# NaSbTe2 (R-3m): setting the lattice parameter b by share of Te replaced by Se

Our goal here: a lattice parameter b of 4.2357 Å for NaSbTe2 (R-3m), within 0.0100 Å, by choosing the right share of Te replaced by Se. All runs are done with PBEsol in VASP. Runs can only be done at the following settings: 0, 25, 50, 75 and 100 %.

We start at 0 % and get 4.3601 Å. The first run used the setting at one end of the range, and its result was already too high. That leaves only the settings on one side, so the next run uses 25 %, which gives 4.2947 Å. From the last two runs, a linear estimate puts the target at roughly 48 %. We run at 50 %, as close as we can get, and obtain 4.2313 Å. The result lies within the tolerance, which completes the search.

The following table gives each run mentioned so far, in the order in which it was made.

| share replaced (%) | b (Å) |
|---|---|
| 0 | 4.3601 |
| 25 | 4.2947 |
| 50 | 4.2313 |